# Looking through crystals of space group P-3m1 to match a required volume per atom

The task was to find which of 15 crystals of space group P-3m1 had a volume per atom of 9.71 Å³, within 0.80 Å³. The volume per atom was calculated with PBEsol in VASP for one candidate at a time.

The known mean atomic mass of the candidates is listed in the next table.

| candidate | mean atomic mass (u) |
|---|---|
| Mg3Sb2 | 63.29 |
| La2O3 | 65.16 |
| PtS2 | 86.40 |
| BeGe2O3 | 33.71 |
| Sr2PbSe3 | 103.23 |
| LiPb2N3 | 77.23 |
| Nb2N | 66.61 |
| CaCu2S2 | 46.26 |
| YI | 107.90 |
| Mg2ZnO3 | 27.00 |
| KSi2Sb3 | 76.76 |
| C | 12.01 |
| Al3Cu2 | 41.61 |
| Si | 28.09 |
| LaAl2Si2 | 49.81 |

Earlier results showed a trend for crystals of space group P-3m1: those with a higher mean atomic mass mostly had a larger volume per atom. This guided which candidate was tried.

1. The first calculation was for LiPb2N3, and the result was 13.27 Å³.
2. Since the result was above the target, I moved to a lower mean atomic mass and took La2O3 (65.16 u). This gave 15.92 Å³.
3. Against the rule of thumb, La2O3 took the result further from the target. The mean atomic mass was clearly not the only thing that counted, and the search went on. Because the result was too high, the search turned to a lower mean atomic mass. Al3Cu2, with a mean atomic mass of 41.61 u, gave 14.55 Å³.
4. This was too high, so a crystal with a lower mean atomic mass was chosen next: Mg2ZnO3, whose mean atomic mass was 27.00 u. It gave 9.46 Å³.

Since this was close enough to 9.71 Å³, this crystal was the one looked for and the search ended after four runs.